Search over pressure for a target lattice parameter c of Nb2WC3 (P-3m1)

We search for the pressure that brings the lattice parameter c of Nb2WC3 (P-3m1) to 7.6851 Å ± 0.0040 Å, using CHGNet 0.3.0 in the chgnet package. Calculations are available only at 0, 2.5, 5, 7.5 and 10 GPa.

We start at 7.5 GPa and obtain 7.6279 Å. The current value is too low. It is known that pressure usually shortens the lattice parameters. Accordingly, 2.5 GPa comes next and yields 7.6653 Å. The last two runs, joined by a straight line, point to about -0.1 GPa. At 0 GPa, the nearest setting available, the result is 7.6831 Å. The tolerance is met, and the search concludes.